The search covers 15 crystals of space group Pmm2 that contain lead. The goal is a volume per atom of 34.7 Å³ within 0.9 Å³, calculated for each candidate in turn with PBEsol in GPAW.

Here is the known mean atomic mass of each candidate.

\begin{tabular}{lr}
\hline
candidate & mean atomic mass (u) \\
\hline
SiGeSnPb & 107 \\
CaTi2PbO6 & 44 \\
AlCu6Pb & 77 \\
GeSn2Pb5 & 168 \\
SrZrTiPbO6 & 53 \\
BaMg2PbSb & 103 \\
GeSnPb2 & 151 \\
ZnHg2PbTe4 & 148 \\
SrTi2PbO6 & 49 \\
Ge2SnPb3C2 & 114 \\
TiPbSO2 & 64 \\
CaHfSnPbO6 & 64 \\
LaPt2GePb & 162 \\
GePb6C5 & 115 \\
ZrNbPb2O6 & 69 \\
\hline
\end{tabular}

We pick candidates with a simple rule that holds for crystals of space group Pmm2 that contain lead: a higher mean atomic mass usually comes with a larger volume per atom.

You start with SiGeSnPb, which gives 29.0 Å³. Too low, so you choose GeSnPb2, whose mean atomic mass is higher at 151 u. The calculation gives 34.4 Å³. The value is close enough to 34.7 Å³, so this crystal is the answer.